## Locating the target volume per atom in a screen of crystals that contain iron

Goal: find which of 12 crystals that contain iron has a volume per atom of 11.8 Å³, within 0.4 Å³. Candidates are calculated one at a time with PBE in VASP. The mean atomic mass of each candidate is already known:

| candidate | structure | mean atomic mass (u) |
|---|---|---|
| BaFe9P5 | P6_3/mmc | 53 |
| DyTmFe6 | P6_3/mmc | 83 |
| AlGaFeF9 | P3m1 | 27 |
| Fe4Ni | I4/mmm | 56 |
| Ca3LaFe8 | P-4m2 | 59 |
| LiFeSnO4 | I-4m2 | 35 |
| Sc3FeSi2 | Pnma | 41 |
| Li2FeCo3O8 | R3m | 27 |
| Li2MnFeO4 | P2 | 24 |
| Fe3SbO7 | R3m | 36 |
| Fe3OsB4 | Pm | 50 |
| FeAg7As4 | C2/c | 93 |

The choice is guided by earlier results for crystals that contain iron: there, a higher mean atomic mass mostly means a larger volume per atom.

Ca3LaFe8 comes first and gives 18.8 Å³. This is too high, so next is a crystal with a lower mean atomic mass: Li2MnFeO4, with 24 u. It gives 9.1 Å³. The last two results, joined by a straight line, point to a mean atomic mass near 34 u. Among those left, LiFeSnO4 at 35 u is closest, and it gives 11.6 Å³. This is the crystal that was looked for, and the search ends.